Using PET-OMAD-S in UPET, we search for the biaxial strain in the (10-10) plane at which the volume per atom of WSi2 (P6_222) lies within 0.030 Å³ of 13.535 Å³. Runs are available only at 0, +0.75, +1.5 and +2.25 %, and no intermediate settings may be used.

We begin at 0 % and obtain 13.320 Å³.

At this stage the value is too low. It is known that stretching a crystal usually gives it more volume, and so the setting +1.5 % should bring the value closer to the target. The run gives 13.617 Å³.

If the last two results are joined by a straight line, the target falls at about +1.09 %. We calculate at +0.75 %, the available setting nearest to it, and get 13.468 Å³.

No available setting meets the tolerance. The target of 13.535 Å³ lies between the results for the neighbouring settings +0.75 % and +1.5 %, but both miss it by too much. Of the two, +0.75 % comes closest, giving 13.468 Å³, and a straight-line interpolation between them places the target at about +1.09 %.